This search asks which pressure gives LiC (Immm) a density of 1.42 g/cm³, with a tolerance of 0.01 g/cm³. The answer comes from a series of calculations with r2SCAN in VASP. Only 0, 2, 4 and 8 GPa are available as settings for the runs, and any answer must be chosen from among them.

We begin with a first run at 0 GPa, which gives 1.36 g/cm³.

With a value that is too low, we can use what physics tells us to pick the next setting. In this case pressure raises the density, which points toward 2 GPa, and that setting gives 1.42 g/cm³.

This is close enough to 1.42 g/cm³ to count as a match, so no further runs are needed. In total we made two runs.